The aim is to find the share of Sb replaced by As at which ScSb (rock salt) has a lattice parameter a of 5.6562 Å (tolerance 0.0200 Å). Calculations were run with LDA in GPAW 26.7.0. The available settings are limited to 0, 25, 50, 75 and 100 %.

A first calculation at 50 % returns 5.5606 Å. Being too low, the first result leaves the direction open. A second run at 0 % returns 5.7384 Å.

From a linear estimate the target should lie at roughly 23 %. The run is made at 25 %, the closest available setting, and returns 5.6527 Å. This meets the target within the tolerance, and the search finished after three runs.

Each run mentioned above appears in the table that follows, listed in the order in which it was carried out.

```
share replaced (%)   a (Å)
50                  5.5606
0                   5.7384
25                  5.6527
```